Calculations with PET-OMAD-S in UPET 0.3.1, made for one candidate at a time, are used to identify which of 9 crystals that contain tungsten has a maximum zone-centre phonon frequency without LO shift of 321.17 cm⁻¹, within 20.00 cm⁻¹.

For all candidates, the mean atomic mass is known already, as listed here.

| candidate | mean atomic mass (u) |
|---|---|
| WMoSi2C4 (P3m1) | 48.00 |
| WMoS6 (Cmmm) | 59.02 |
| Ti2AlW (P4_2/mmc) | 76.64 |
| VWSi4 (P4/mmm) | 57.85 |
| BaWO4 (I4_1/a) | 64.19 |
| TaW2Si3 (Cm) | 105.48 |
| W2MoSi4Ge2 (Cm) | 80.14 |
| WSnSe5 (I4mm) | 99.63 |
| ZrNbWC3 (P3m1) | 67.33 |

Guided by earlier results for crystals that contain tungsten, in which a higher mean atomic mass mostly came with a lower maximum zone-centre phonon frequency without LO shift, the search picks its candidates accordingly. The first candidate is ZrNbWC3, with a calculated maximum zone-centre phonon frequency without LO shift of 677.58 cm⁻¹. The value is above the target. Moving to a higher mean atomic mass, the search turns to WSnSe5 (99.63 u), which gives 310.29 cm⁻¹. This crystal is therefore the one sought, and the search ends.